This memo describes a search for the share of Hf replaced by Ta at which ZrHf (WC type) has a lattice parameter c of 5.109 Å, within 0.001 Å. Each run is a calculation with MACE-MPA-0 in MACE 0.3.16. The available settings are limited to 0, 5.56, 8.33 and 12.5 %, and no runs are possible between or beyond them.

At 12.5 %, the first calculation gives 5.091 Å. The starting setting sat at the edge of what is available, and the value it produced is too low. That leaves only settings on one side. Running 5.56 % next gives 5.100 Å. The result moved toward the target but did not reach it. Continuing in the same direction, the run at 0 % gives 5.109 Å. This is within the tolerance, so the search ends here after three runs.